Picking out one of the crystals that contain mercury by its effective electron mass

Which of 8 crystals that contain mercury has an effective electron mass of 0.107 mₑ, within 0.007 mₑ? We calculate the effective electron mass with r2SCAN in the unnamed code, one candidate at a time. Before these calculations, we relax the crystal structures with PBE.

The next table collects the band gap for each candidate, as found in earlier calculations.

| candidate | band gap (eV) |
|---|---|
| Zn3CdHgSe5 (Imm2) | 0.8 |
| MgZn3Cd2Hg2Se8 (Cm) | 0.9 |
| MgZnCdHgSe4 (Aem2) | 1.1 |
| Cd2HgTe2Se (Imm2) | 0.4 |
| Mg3ZnCd2Hg2Se8 (Cm) | 1.2 |
| Mg4HgO5 (R-3m) | 1.6 |
| Cd3Hg2SeS4 (R3m) | 0.4 |
| Hg5PbS6 (Pm) | 0.5 |

The choice follows a trend seen in earlier results for crystals that contain mercury. Those with a larger band gap mostly have a larger effective electron mass.

For Mg3ZnCd2Hg2Se8, our first candidate, the effective electron mass is 0.125 mₑ. That is too high, so we turn to a crystal with a smaller band gap: MgZnCdHgSe4, with 1.1 eV. It gives 0.110 mₑ. This crystal meets the requirement, and we end the search.